Finding the share of Se replaced by S that gives NbMoSe4 (single layer) a target lattice parameter b

We look for the share of Se replaced by S at which NbMoSe4 (single layer) has a lattice parameter b of 5.6913 Å, within 0.0100 Å, and run r2SCAN calculations in GPAW 26.7.0 to find it. The data set contains runs at 0, 25, 50, 75 and 100 % only.

A first run at 0 % returns 5.9046 Å. A value that is too high at the outermost setting leaves only one direction open. The search therefore tries 50 % next and obtains 5.7864 Å.

A straight line through the last two runs reaches the target at about 90 %. The nearest available setting is 100 %, which gives 5.6886 Å. The result is close enough to the target, and no further run is needed.